The task in this entry is to find the pressure at which the lattice parameter b of Sc6InN7 (Immm) comes to 4.54 Å, with a tolerance of 0.01 Å. I use MACE-MPA-0 in MACE. Only the settings 0, 3, 6, 9 and 12 GPa are open to calculation.

The run at 9 GPa comes first and gives 4.48 Å. So far the result is too low. It is known that pressure usually shortens the lattice parameters. This points me to 6 GPa, and that run gives 4.50 Å.

The linear estimate through the last two points is 0.0 GPa. Taking the nearest available setting, 0 GPa, I obtain 4.55 Å. This meets the target of 4.54 Å within the tolerance, so no further run is needed.

Below, in order of execution, are all the runs covered in this entry.

```
pressure (GPa)  b (Å)
9                4.48
6                4.50
0                4.55
```